For 9 crystals that contain magnesium, the formation energy is calculated with PBE in VASP, candidate by candidate, until one reaches −2.2982 eV/atom within 0.1000 eV/atom. The following table lists the volume per atom for each candidate, taken from earlier calculations.

| candidate | structure | volume per atom (Å³) |
|---|---|---|
| MgCdO2 | Cm | 14.44 |
| BaMg2P2 | P-3m1 | 25.40 |
| Mg2AlGaIn2O8 | Pm | 11.79 |
| Mg2TiSnO6 | Pmm2 | 13.77 |
| MgHg4O5 | R3m | 17.06 |
| MgBe3O4 | P3m1 | 8.28 |
| Mg3In3SiGe | P1 | 23.53 |
| Mg5ZnO6 | C2/m | 9.68 |
| MgGeBiN | P3m1 | 22.45 |

The choice of candidate follows a trend from earlier results for crystals that contain magnesium: where the volume per atom is larger, the formation energy is mostly higher as well.

Calculation of MgGeBiN comes first and gives −0.0122 eV/atom. Too high. The next candidate, MgBe3O4, has a smaller volume per atom of 8.28 Å³ and gives −2.5829 eV/atom. A straight line through the last two results puts the target at a volume per atom of about 9.85 Å³. Of the remaining candidates, Mg5ZnO6 comes nearest, at 9.68 Å³, and gives −2.4931 eV/atom. The last two results define a straight line that meets the target at a volume per atom of about 12.72 Å³. The nearest remaining candidate, Mg2AlGaIn2O8 at 11.79 Å³, yields −2.2121 eV/atom. With this value inside the tolerance, the crystal is the one sought, and the workflow finishes after four runs.